**Picking one of the crystals that contain hydrogen by its volume per atom**

Among 10 crystals that contain hydrogen, we looked for one with a volume per atom of 8.6 Å³, within 0.6 Å³. The volume per atom was calculated with PBE+D3(BJ) in VASP 6.6.1, candidate by candidate. The mean atomic mass was already known for every candidate. It is listed below.

```
candidate	structure	mean atomic mass (u)
HSe12	C2	72.97
HClF2	P4mm	18.61
Mg12H	P1	22.51
H5C3	P-1	5.13
H6C2O	P1	5.12
H7C2SN	Cc	7.01
MgH2O2	P-3m1	11.66
Rb2HgHF2	P4/mmm	68.42
K2LiAlH6	Fm-3m	11.82
MgH16Cl2O8	P1	8.86
```

Earlier results for crystals that contain hydrogen showed a pattern. Those with a higher mean atomic mass mostly had a larger volume per atom. This guided the choice.

We started with H5C3. It gave 7.9 Å³. The value fell short, so we moved to a higher mean atomic mass. MgH16Cl2O8, at 8.86 u, gave 11.3 Å³. That was too high. So a crystal with a lower mean atomic mass came next: H7C2SN, with 7.01 u. It gave 9.4 Å³. The search ended without a match. The results so far and the search rule put the wanted mean atomic mass between 5.13 u and 7.01 u. No untried candidate lay in that range. The closest result was that of H5C3, at 7.9 Å³.